This entry seeks the pressure at which TaNbCN (P3m1) has a volume per atom of 10.64 Å³. A deviation of 0.01 Å³ is accepted. The runs use PBE in CP2K 2026.2. Each run must use one of the settings 0, 2.5, 5 and 7.5 GPa.

The first run, at 0 GPa, gives 10.88 Å³.

The result up to now is too high. The relevant fact is that pressure lowers the volume per atom. This points toward 2.5 GPa. At 2.5 GPa the value is 10.79 Å³.

A straight line through the two latest points reaches the target at roughly 6.7 GPa. The setting 7.5 GPa comes closest. The run there gives 10.63 Å³.

The result matches the target of 10.64 Å³ within the tolerance. The search stops after three runs.